The task is to find the biaxial strain in the (0001) plane at which HfSe2 (CdI2 type) has a mean nearest-neighbour distance of 2.673 Å, to within 0.001 Å. The calculations use PBE+D3(BJ) in VASP. The calculations can be set up for the following settings and no others: -1.6, -0.8, 0, +0.8 and +1.6 %.

We start at 0 % and obtain 2.666 Å.

The value so far is too low. Since stretching a crystal usually moves its atoms apart, the next run uses +0.8 %. It gives 2.673 Å.

The result lies within the tolerance, and the target of 2.673 Å is met after two runs.